In this example we had 9 crystals of four elements and wanted to find one with a longitudinal speed of sound of 7.5 km/s, within 0.2 km/s. We calculated the longitudinal speed of sound with PBE in VASP, one candidate at a time. Before starting, we collected the mean nearest-neighbour distance of every candidate from earlier calculations, as shown in the following table.

| candidate | structure | mean nearest-neighbour distance (Å) |
|---|---|---|
| Al3Ga2InP6 | Cm | 2.3929 |
| Sr3CaPtO6 | R-3c | 2.2325 |
| HfTi2Si3C6 | P31m | 1.9356 |
| KAuSeO6 | P312 | 1.9623 |
| Cs2AlAgBr6 | Fm-3m | 2.8536 |
| AlAgSeS | I2_12_12_1 | 2.3925 |
| Zn3TeSeS | P3m1 | 2.4556 |
| YSc2InN4 | I-4m2 | 2.2637 |
| MgCd3Te2Se2 | P3m1 | 2.7341 |

Among crystals of four elements, a larger mean nearest-neighbour distance had mostly gone together with a lower longitudinal speed of sound in earlier results. This pattern helped us decide which candidate to try.

We started with Sr3CaPtO6. Its longitudinal speed of sound was 5.3 km/s.

The result was below the target. We therefore picked HfTi2Si3C6, with a smaller mean nearest-neighbour distance of 1.9356 Å, and got 7.5 km/s.

The value lay within the tolerance, so this crystal was the one, and the search was complete after two runs.